**Which biaxial strain in the (001) plane gives the effective hole mass we want for La8Se3S3N4 (Pm)**

We want the biaxial strain in the (001) plane at which La8Se3S3N4 (Pm) has an effective hole mass of 1.032 mₑ, to within 0.005 mₑ. To find it we run PBEsol in VASP at several settings. The setup allows runs at -2.25, -1.5, -0.75 and 0 % and at nothing in between.

The first run, at 0 %, gives 1.076 mₑ. Because the first run already used an extreme setting and its value was too high, the search can only move in one direction. We tried -0.75 % next, which gives 1.030 mₑ.

That is within the tolerance, so the search ends here. The setting that would give exactly 1.032 mₑ lies, by interpolation, near -0.717 %.